**Finding the share of Hg replaced by Mg that gives HgTe (zinc blende) the wanted Debye temperature**

At which share of Hg replaced by Mg does the Debye temperature of HgTe (zinc blende) reach 162.90 K, within 2.00 K? I ran PBEsol calculations in VASP to find out. Calculations were possible at 0, 25, 50, 75 and 100 %, and at no other settings.

Starting point 100 %, result 182.85 K.
The value from the first run is too high, and that run used the end setting of the range. So the only settings worth trying are on the opposite side. With 50 % the result is 151.23 K.
Drawing a straight line through the last two results puts the target near 68 %. I ran the nearest setting, 75 %, and got 163.48 K.
That meets the target of 162.90 K within the tolerance. The search is finished.